Calculations with r2SCAN, done in the unnamed code, are used to find the biaxial strain in the (001) plane at which the maximum zone-centre phonon frequency without LO shift of Ag3Sn (Pmmn) comes to 140.0 cm⁻¹, within a tolerance of 1.0 cm⁻¹. For reference, the available settings are -2, -1, 0, +1 and +2 %, and no others.

Starting at 0 %, the calculation gives 152.4 cm⁻¹.
This is too high. One run does not show which way to go, so a second run is made at -2 %. It gives 163.9 cm⁻¹.
The last two points define a straight line that meets the target at about +2.2 %. At +2 %, the closest available setting, the value is 140.3 cm⁻¹.
This lies within the tolerance, so the search ends after three runs.

The following table gathers these runs in the sequence in which they were performed.

| strain (%) | max. phonon at Γ, no LO shift (cm⁻¹) |
|---|---|
| 0 | 152.4 |
| -2 | 163.9 |
| 2 | 140.3 |